Our aim is a formation energy of −1.37 eV/atom for ZrHf3S8 (single layer), within 0.02 eV/atom. The setting to vary is the share of S replaced by Se, and each run is a PET-OMat-S+D3(BJ) calculation in UPET. Runs can be done at 0, 12.5, 62.5, 75 and 100 %, but not at any setting in between or beyond.

We start at 0 % and get −1.60 eV/atom. The value from the first run, taken at one end of the settings, is too low. Settings on one side are all that is left to try. Next comes 12.5 %, giving −1.56 eV/atom. A straight line through the last two runs reaches the target at about 72 %. The nearest available setting is 75 %, which gives −1.33 eV/atom. A linear estimate from the last two runs points to about 64 %. We use 62.5 %, the nearest setting we can run, and obtain −1.37 eV/atom. That meets the target of −1.37 eV/atom. The search is complete after four runs.